## Setting the mean nearest-neighbour distance of GaInO3 (R-3) with the biaxial strain in the (0001) plane: a worked example

The target is a mean nearest-neighbour distance of 1.9712 Å for GaInO3 (R-3). A deviation of up to 0.0020 Å is acceptable. We change the biaxial strain in the (0001) plane and calculate with PET-MAD-S 1.6 in UPET 0.3.1. Keep in mind that only a few settings are available. They are -2.4, -1.2, 0, +1.2 and +2.4 %.

First we try 0 %. We obtain 1.9844 Å.

The current value is too high. Here the physics helps, since stretching a crystal usually moves its atoms apart. The next setting is therefore -1.2 %. It gives 1.9723 Å. This is within the tolerance. So the search stops here.